Effect of pressure on the volume per atom of Ga4GeO8 (C2/m)

Target: a volume per atom of 10.87 Å³ for Ga4GeO8 (C2/m), within 0.05 Å³. Setting varied: pressure. Method: PBE in VASP. For this question, the choice is limited to 0, 3, 6 and 12 GPa, since those are the only settings at which runs are possible.

Run 1 is at 0 GPa and yields 11.36 Å³. The current value is too high, and pressure lowers the volume per atom. This points to 3 GPa as the next setting. The run gives 11.13 Å³. A linear estimate from the last two runs puts the target near 6.4 GPa. We run at 6 GPa, the closest available setting, and get 10.90 Å³. That meets the target within the tolerance, which ends the search after three runs.